**Picking a crystal from films that contain germanium by its minimum direct gap**

Target: a minimum direct gap of 1.578 eV, with a tolerance of 0.090 eV. Candidates: 12 films that contain germanium. Each is calculated in turn with PBEsol in the unnamed plane-wave code.

Earlier calculations give the following values of mean nearest-neighbour distance for the candidates:

| candidate | crystal structure | film | mean nearest-neighbour distance (Å) |
|---|---|---|---|
| SiGe2Pb(11-20) | P3m1 | 10.4 Å | 2.4768 |
| GeSn4Te5(100) | I4 | 9.8 Å | 2.8945 |
| Cu2GeSe2S(100) | Cmc2_1 | 11.5 Å | 2.2677 |
| ZnGeO3(001) | Pnma | 10.0 Å | 1.9046 |
| In2GeTe(110) | I-42d | 6.8 Å | 2.7021 |
| ZrGe2O6(10-11) | P-31m | 12.4 Å | 1.8752 |
| CdGeAs2(110) | I-42d | 12.6 Å | 2.4695 |
| Sc2Ge2Te4Se(010) | Cm | 11.5 Å | 2.7117 |
| Ge3N4(0001) | P6_3/m | 7.7 Å | 1.7981 |
| TiGeO4(100) | Cmmm | 6.4 Å | 1.8270 |
| In2Ge2O7(110) | C2/m | 10.5 Å | 1.8307 |
| GeSe2(110) | Pa-3 | 4.8 Å | 2.4071 |

Earlier results for films that contain germanium show that those with a larger mean nearest-neighbour distance mostly have a smaller minimum direct gap. We use this to guide the choice.

1. The first candidate is Cu2GeSe2S(100), with a minimum direct gap of 0.456 eV.
2. The result is below the target, which points to a crystal with a smaller mean nearest-neighbour distance. For TiGeO4(100), with a mean nearest-neighbour distance of 1.8270 Å, the value obtained is 2.626 eV.
3. The last value is too high. A larger mean nearest-neighbour distance points to ZnGeO3(001), at 1.9046 Å, which gives 1.518 eV.

The result is close enough to 1.578 eV, so we have found the crystal we were after.